## AlGaIn2O6 (P-6m2): adjusting biaxial strain in the (0001) plane to reach a required minimum direct gap

In this example, runs with PBEsol in VASP are made at different settings of biaxial strain in the (0001) plane until the minimum direct gap of AlGaIn2O6 (P-6m2) lies within 0.009 eV of 2.233 eV. Calculations are available only at the following settings: -2.25, -1.5, -0.75 and 0 %.

Starting at -0.75 %, the calculation gives 2.166 eV. This is too low. One run does not show which direction to take, so a second run is made at 0 %, giving 2.108 eV. The last two results, joined by a straight line, meet the target at about -1.62 %. At -1.5 %, the available setting closest to this, the result is 2.227 eV. Since this value is within the tolerance, no further run is needed. In total, the search took three runs.

The table below lists all runs described above, in the order in which they were made.

```
strain (%)  minimum direct gap (eV)
-0.75                         2.166
0                             2.108
-1.5                          2.227
```